Picking a crystal with a set density from crystals of three elements

Which of these 13 crystals of three elements has a density of 4.92 g/cm³, give or take 0.20 g/cm³? One candidate at a time, PBEsol calculations in SIESTA answer that.

The table lists the known mean atomic mass for each candidate.

```
candidate                  mean atomic mass (u)
Al3InP4 (P-43m)                            40.0
Ti3NbO8 (C2/m)                             30.4
ZnIn2O4 (spinel)                           51.3
BaBe3O4 (P-62c)                            28.5
ScInO3 (R3m)                               41.6
AlIn3N4 (Pmmm)                             53.4
LiAlAg2 (Heusler)                          62.4
Li2ICl (P4/mmm)                            44.1
CuAuSn2 (P-3m1)                           124.5
YScO3 (P2/m)                               36.4
BaMoO3 (Cmcm)                              56.3
Ga3AlN4 (P-43m)                            36.5
PbZrO3 (cubic perovskite)                  69.3
```

To pick the next candidate, it helps that earlier results for crystals of three elements show the density mostly rising with the mean atomic mass: a higher mean atomic mass tends to mean a higher density.

1. First up is CuAuSn2, which gives 10.04 g/cm³.
2. With the last result too high, BaMoO3 follows (mean atomic mass 56.3 u, which is lower), and it gives 6.87 g/cm³.
3. Since the result is above the target, I picked BaBe3O4, with a lower mean atomic mass of 28.5 u, and got 4.40 g/cm³.
4. From a linear estimate, the target should be near a mean atomic mass of 34.4 u. Among the remaining crystals, YScO3 (36.4 u) is closest and gives 4.97 g/cm³.

It falls within the tolerance, so the crystal has been found.